Screening crystals that contain gallium for a given volume per atom

A volume per atom of 23.597 Å³, within 0.500 Å³, is the target. The 12 candidates are crystals that contain gallium, and each is calculated individually with SevenNet-l3i5 in SevenNet 0.13.0.

The table below gives the known mean atomic mass for every candidate.

| candidate | mean atomic mass (u) |
|---|---|
| Ga2InN3 (I-4m2) | 49.38 |
| Ga2BC2 (I4/mmm) | 34.86 |
| Zr2Ga (I4/mcm) | 84.06 |
| Al7GaAu4 (P-43m) | 87.21 |
| Ga2Au (antifluorite) | 112.14 |
| GaAs (zinc blende) | 72.32 |
| Ga2AsN (Pmn2_1) | 57.09 |
| Y6ScGaN8 (C2/m) | 47.51 |
| Ga5InSb3AsP2 (Cm) | 80.47 |
| Sc2AlGaO6 (P-6m2) | 28.26 |
| Li2Ga2Se3S (Cm) | 52.79 |
| HfTiGaCuO6 (R3) | 45.56 |

Earlier results for crystals that contain gallium point to a relation between mean atomic mass and volume per atom. A higher mean atomic mass mostly comes with a larger volume per atom. The search is guided by this relation.

The search starts with Ga5InSb3AsP2, which gives 26.328 Å³. Since the result is too high, GaAs is chosen next for its lower mean atomic mass of 72.32 u. It yields 23.800 Å³. The target was 23.597 Å³, and this result lies within the tolerance. This crystal is therefore the one that was sought.